Search for a target Young's modulus among crystals that contain gallium

This section searches 10 crystals that contain gallium for a Young's modulus of 114.2 GPa, with a tolerance of 8.0 GPa. The Young's modulus of each candidate is computed in turn with MACE at the MACE-MPA-0 level. For each candidate, the formation energy is already known from earlier calculations and is shown in the table.

```
candidate      structure  formation energy (eV/atom)
GdGaGe             P-6m2                     -0.6417
ScAlGaN3            P3m1                     -1.0418
AlGaIn2P4          P-42m                     -0.3656
Al2GaIn4Sb7          R3m                     -0.1225
GaCuTeSe              Cc                     -0.3949
Al2GaSb3As4P2         Cm                     -0.1064
Be2Al3GaO8            Pm                     -2.8533
GaInBi2S6          P-6m2                     -0.3857
ScAl2Ga5O12           R3                     -2.4737
GaRu2P              P2_1                     -0.4140
```

Earlier results for crystals that contain gallium show that those with a higher formation energy mostly have a lower Young's modulus. This was used to guide the choice.

Starting with GaCuTeSe, the calculated Young's modulus is 60.8 GPa.

Since the value is too low, the next candidate should have a lower formation energy. ScAlGaN3 (-1.0418 eV/atom) is chosen and gives 290.9 GPa.

A straight line through the last two results puts the target at a formation energy of about -0.5450 eV/atom. Of the candidates left, GdGaGe comes nearest, with -0.6417 eV/atom, and it gives 114.3 GPa.

Since the result agrees with 114.2 GPa, this crystal is the one that was looked for.